# Share of Re replaced by V needed to reach a target density in AlRe3 (Fm-3m)

For AlRe3 (Fm-3m), the question is which share of Re replaced by V gives a density of 17.1 g/cm³, within 0.6 g/cm³. Calculations with MS2, run in GPAW, are used to answer it. The runs were limited to 0, 33.3, 66.7 and 100 %, and any answer has to be chosen from among these settings.

Run one is made at 33.3 %. It gives 13.3 g/cm³.

Too low so far. A second point is needed to see the direction, and the run at 0 % gives 17.1 g/cm³.

The value is within the tolerance, which completes the search after two runs.